### Search among crystals of space group R-3m that contain iodine for a target lattice parameter a

Target: a lattice parameter a of 4.16 Å, within 0.03 Å. Candidates: 10 crystals of space group R-3m that contain iodine. Each is calculated with r2SCAN+rVV10 in VASP, one at a time. We already have the mean atomic mass for every candidate, as follows.

| candidate | mean atomic mass (u) |
|---|---|
| MgI2 | 92.7 |
| GeBi2As2I2 | 127.7 |
| ZrIN | 77.4 |
| SnPbI4 | 138.9 |
| NaCuI2 | 85.1 |
| PbI2 | 153.7 |
| HfIN | 106.5 |
| GeBi2P2I2 | 115.2 |
| GeBi2I2 | 148.9 |
| GeBi2Sb2I2 | 141.1 |

Earlier results for crystals of space group R-3m that contain iodine show that those with a higher mean atomic mass mostly have a larger lattice parameter a. This guides the choice.

GeBi2P2I2 is calculated first. The lattice parameter a is 4.08 Å. The value is below the target, so we pick a higher mean atomic mass. GeBi2As2I2 has 127.7 u and gives 4.18 Å. This meets the target of 4.16 Å. The search ends here.